Calculations at the r2SCAN level in VASP are used here to find, one by one, which of 9 crystals that contain yttrium has a minimum direct gap of 2.254 eV, within 0.100 eV.

From earlier calculations, formation energy is already known for each candidate:

| candidate | structure | formation energy (eV/atom) |
|---|---|---|
| YScAl2N4 | P2/m | -1.6033 |
| YOF | half-Heusler | -4.2150 |
| Y2Sc3N5 | Immm | -2.0727 |
| Y2AlIn3N6 | Cm | -0.7796 |
| YGaIn4N6 | P3 | -0.4816 |
| YSc3AlN5 | Cm | -1.8950 |
| RbYBr2Cl2 | R3m | -2.3032 |
| Y3Al2BN6 | P3m1 | -1.1332 |
| RbYSO | Pmm2 | -2.2886 |

For crystals that contain yttrium, earlier results indicate that minimum direct gap mostly falls where formation energy is higher. The search uses this to pick candidates.

For the first candidate, YGaIn4N6, the minimum direct gap comes out at 1.056 eV.

The value lies below the target. A candidate with a lower formation energy is needed. Y3Al2BN6, at -1.1332 eV/atom, gives 2.281 eV.

That matches 2.254 eV closely enough, so the search stops after two runs.